Search for the biaxial strain in the (010) plane at which WMoSi4 (Cmme) reaches a given volume per atom

Task: find the biaxial strain in the (010) plane at which the volume per atom of WMoSi4 (Cmme) reaches 13.801 Å³, within 0.040 Å³. Each run calculates the volume per atom with PBEsol in VASP. Each run must use one of the following settings: -2, -1, 0, +1 and +2 %.

Run 1 at 0 %: 13.335 Å³. The value is too low, and stretching a crystal usually gives it more volume. The next setting is therefore +1 %, with a result of 13.555 Å³.

From a straight line through the last two results, the target lies near +2.1 %. At +2 %, the closest available setting, the result is 13.780 Å³. This meets the target 13.801 Å³ within the tolerance. The search ends here, after three runs.